# Crystals with the Heusler structure with a prescribed bulk modulus

Calculations with PET-MAD-S 1.6 in UPET 0.3.1, one candidate at a time, are to find which of 11 crystals with the Heusler structure has a bulk modulus of 199 GPa within 6 GPa.

Earlier calculations give the mean nearest-neighbour distance of each candidate, as listed in the table below.

| candidate | mean nearest-neighbour distance (Å) |
|---|---|
| TiAlRu2 | 2.621 |
| Li2ZnAl | 2.671 |
| Mg2AgAu | 2.838 |
| TiNbRu2 | 2.712 |
| TaAlRu2 | 2.663 |
| Al2RhRu | 2.583 |
| ScAuHg2 | 2.958 |
| LaTlHg2 | 3.236 |
| TiNbMo2 | 2.778 |
| LiAg2Sn | 2.864 |
| Ca2AuP | 3.082 |

For crystals with the Heusler structure, earlier results show that a larger mean nearest-neighbour distance mostly goes with a lower bulk modulus, and this guides the choice. First, TiAlRu2 is calculated, giving 191 GPa. The result is too low, which points to a smaller mean nearest-neighbour distance. The next candidate is therefore Al2RhRu, with a mean nearest-neighbour distance of 2.583 Å, and it gives 195 GPa. The crystal sought is thus found, its value meeting the target of 199 GPa within the tolerance.